### Looking for the right volume per atom among crystals of space group P4/mmm

The search is for one of 12 crystals of space group P4/mmm with a volume per atom of 11.19 Å³, give or take 0.50 Å³. Each candidate is calculated in turn with PBEsol in VASP. What we already know is the mean atomic mass of each crystal:

| candidate | mean atomic mass (u) |
|---|---|
| TiRu6W | 105 |
| LaRu2BiO6 | 65 |
| LuTiN2 | 63 |
| CoWSi4 | 59 |
| LaNbC2 | 64 |
| LiAgO | 44 |
| AlRu2Mo | 81 |
| Co5Ni2Pt3 | 100 |
| ZnCdTe2 | 108 |
| Ba2SeS | 96 |
| ScVCd2O6 | 42 |
| Co2RuMo | 79 |

Past results for crystals of space group P4/mmm point the way, since a higher mean atomic mass in these crystals has mostly come with a larger volume per atom. First up is CoWSi4, and its volume per atom is 13.89 Å³. The value lies above the target. A crystal with a lower mean atomic mass should help, so LiAgO (44 u) is next, giving 11.69 Å³. So this is the crystal we set out to find, and it took two runs to get there.